A crystal with a band gap of 1.24 eV, to within 0.10 eV, is to be found among 11 crystals of three elements. Each candidate is calculated in turn with SCAN+rVV10 in VASP 6.6.1.

The mean nearest-neighbour distance of each candidate, known from earlier calculations, is listed in the following table.

| candidate | structure | mean nearest-neighbour distance (Å) |
|---|---|---|
| BaBiO3 | R-3 | 2.261 |
| Bi2TeO2 | I4/mmm | 2.555 |
| CdGeP2 | I-42d | 2.385 |
| KTaO3 | cubic perovskite | 2.154 |
| In2BiP | P-4m2 | 2.665 |
| Bi2Te2Se | R-3m | 3.053 |
| MgTiPt2 | P4/mmm | 2.715 |
| LaInO3 | R-3c | 2.183 |
| ScRhTe | half-Heusler | 2.696 |
| Ti2WSi6 | C222 | 2.527 |
| TiSn3O8 | C222 | 1.998 |

For crystals of three elements, earlier results indicate that the band gap mostly falls as the mean nearest-neighbour distance rises. Candidates were therefore chosen on this basis.

The calculation for the first candidate, In2BiP, yields 0.00 eV. Since the value is too low, a candidate with a smaller mean nearest-neighbour distance is chosen. CdGeP2 (2.385 Å) gives 1.18 eV. The target of 1.24 eV is matched within the tolerance by this crystal, and the search was closed after two runs.